# Value of the strain along [001] under uniaxial stress for a chosen uniaxial stress in Mg2SiO4 (Imma)

For Mg2SiO4 (Imma), the strain along [001] under uniaxial stress is sought at which the uniaxial stress comes to -0.83 GPa within 0.20 GPa. The runs use rigid-ion Morse in LAMMPS. Calculations are available only at the following settings: -1, -0.5, +0.5 and +1 %.

Starting at -1 %, the value comes out as -1.82 GPa. It is known that more stretching needs more tensile stress. As the value is too low, the search moves to +0.5 % and obtains 0.86 GPa. By a linear estimate, the target lies at about -0.45 %. The next run uses the nearest available setting, -0.5 %, and gives -0.89 GPa. The result meets the target of -0.83 GPa within the tolerance, so no further run is needed. The search took three runs.